## Searching among crystals of four elements for a given band gap

Among 13 crystals of four elements, one is sought whose band gap equals 1.27 eV to within 0.10 eV. Candidates are calculated one by one with SCAN in VASP. The crystal structures were relaxed beforehand with PBEsol. Listed below is the mean atomic mass, already available, for each candidate.

```
candidate,structure,mean atomic mass (u)
Cr2Pt2SnSb,R3m,122.44
Cs2Cu2Br3Cl3,Cm,73.90
Li2TaNbS6,R3,48.01
AlIn2Cu3O6,C2/m,45.27
Ba2SrSn3O9,P4/mmm,57.49
LaIn2SbO6,P-3m1,58.63
ScAl4InN6,Cm,29.31
Na2TaNbO6,R-3,41.58
ScAlInN3,Cm,38.13
Mg2TaBiN4,I-4m2,61.82
NdV2PbO5,P4/mmm,59.26
Sr2NiWO6,P4/mcc,51.38
Sr2NbGaO6,P4/mmm,43.39
```

Among crystals of four elements, a higher mean atomic mass has mostly gone with a smaller band gap in earlier results. The choice of candidates follows this.

1. The first candidate is Sr2NiWO6. Its band gap comes out as 0.00 eV.
2. To raise the value, a candidate with a lower mean atomic mass is taken: ScAl4InN6, at 29.31 u. The result is 2.92 eV.
3. A straight line through the last two results puts the target at a mean atomic mass of about 41.78 u. Of the remaining candidates, Na2TaNbO6 is nearest, with 41.58 u. It gives 2.74 eV.
4. A value above the target calls for a higher mean atomic mass. The choice is Li2TaNbS6, whose mean atomic mass is 48.01 u, and its result is 1.23 eV.

The result matches the target of 1.27 eV within the tolerance. This crystal is the one looked for.